Volume per atom of GaIn7Sb8 (P-4m2) as a function of strain along [110] under uniaxial stress

The aim was to find the strain along [110] under uniaxial stress for which the volume per atom of GaIn7Sb8 (P-4m2) equals 33.07 Å³ within 0.01 Å³. All runs used LDA in CP2K 2026.2. Calculations are available only at the following settings: -1.6, -0.8, 0, +0.8 and +1.6 %.

At 0 %, the calculation gives 33.01 Å³. It is known that stretching a crystal usually gives it more volume. As the value so far was too low, the search moved to +0.8 %, where the result was 33.08 Å³. The search concludes at +0.8 %, whose value of 33.08 Å³ meets the target. Interpolated between the runs, exactly 33.07 Å³ would be attained at roughly +0.686 %.